### Control of the volume per atom of CdPb3Se4 (C2/m) by biaxial strain in the (100) plane

The question was at which biaxial strain in the (100) plane the volume per atom of CdPb3Se4 (C2/m) comes to 28.19 Å³, within 0.06 Å³. We answered it with PET-MAD-S 1.6 calculations in UPET 0.3.1. Calculations are available only at -1.5, 0, +1.5 and +3 %.

The starting point was −1.5 %, which gave 27.45 Å³. So far the result is too low. It is known that stretching a crystal usually gives it more volume. The search therefore moves to 0 %. There the value is 27.82 Å³. The last two runs define a straight line that meets the target at roughly +1.5 %. The nearest setting we could use was +1.5 %, and it gave 28.18 Å³. This lies within the tolerance of the target value. No further runs are needed.